**Ba2LaCu3O7 (Pmmm) and its lattice parameter a: a scan of pressure**

This entry records a search for the pressure that brings the lattice parameter a of Ba2LaCu3O7 (Pmmm) to 3.78 Å, with a tolerance of 0.01 Å. Each run uses PBEsol in VASP. Runs can be carried out at 0, 2.5, 5, 7.5 and 10 GPa, and nowhere in between.

The first run, at 0 GPa, gives 3.86 Å. At this stage the result is too high. It is known that pressure usually shortens the lattice parameters, so the search moved to 5 GPa, which gave 3.82 Å. On a linear estimate from the two latest runs, the target lies near 10.0 GPa. The nearest setting is 10 GPa, giving 3.78 Å. As this is within the tolerance around the target, the search ends.

All runs described above are listed below in the order in which they were carried out.

| pressure (GPa) | a (Å) |
|---|---|
| 0 | 3.86 |
| 5 | 3.82 |
| 10 | 3.78 |